**Matching a chosen ionisation energy within films that contain sulfur**

Which of these 13 films that contain sulfur comes to an ionisation energy of 6.380 eV within 0.020 eV? Candidates are taken one at a time, with r2SCAN calculations in VASP 6.6.1. The mean nearest-neighbour distance of each candidate is known from earlier calculations:

```
candidate         crystal structure    film  mean nearest-neighbour distance (Å)
Cd5SeS4(100)                   Imm2   6.2 Å                                2.503
SnS2(001)                     Fd-3m  10.5 Å                                2.525
ZnS(10-10)                 wurtzite  13.1 Å                                2.288
Cd4Te2SeS(11-20)                R3m   8.8 Å                                2.641
Ag2SO4(010)                    Fddd  11.3 Å                                1.731
Cd2SeS(10-10)                P6_3mc   7.3 Å                                2.506
SrS(110)                  rock salt   4.2 Å                                2.812
Cd3SeS2(110)                 Cmc2_1  12.6 Å                                2.531
CdS(10-10)                 wurtzite  14.3 Å                                2.503
Ag2S(010)                      Cmcm   3.5 Å                                2.391
TaTlS3(010)                    Pnma   6.9 Å                                2.411
HfSnS4(110)                    Imma   5.2 Å                                2.390
Li2S(110)              antifluorite  10.1 Å                                2.411
```

As a guide: in earlier results for films that contain sulfur, a larger mean nearest-neighbour distance usually came with a lower ionisation energy.

1. The first candidate is Cd5SeS4(100), and its ionisation energy comes out as 6.053 eV.
2. As the result is below the target, the next candidate should have a smaller mean nearest-neighbour distance. ZnS(10-10), at 2.288 Å, comes out at 6.217 eV.
3. That is too low, so a crystal with a smaller mean nearest-neighbour distance is next: Ag2SO4(010), whose mean nearest-neighbour distance is 1.731 Å. It gives 6.388 eV.

This crystal meets the target of 6.380 eV, so no further candidates need checking.